For MnS (rock salt) I wanted the biaxial strain in the (001) plane at which the maximum atomic spin moment reaches 4.07 μB, within 0.01 μB. I searched for it with revPBE calculations in FLEUR. The geometries were relaxed with PBE in a separate step before I ran these calculations. Runs can be done at -2.4, -1.2, 0, +1.2 and +2.4 % and at no other setting.

The search began at -1.2 %, with a result of 4.12 μB. The result lies above the target, but one run says nothing about the direction, so I added a run at 0 %. That gave 4.17 μB. The last two runs put the target at about -2.4 % on a straight line. At -2.4 %, the nearest available setting, I got 4.07 μB. Since this lies within the tolerance, no further runs were needed. The search took three runs in total.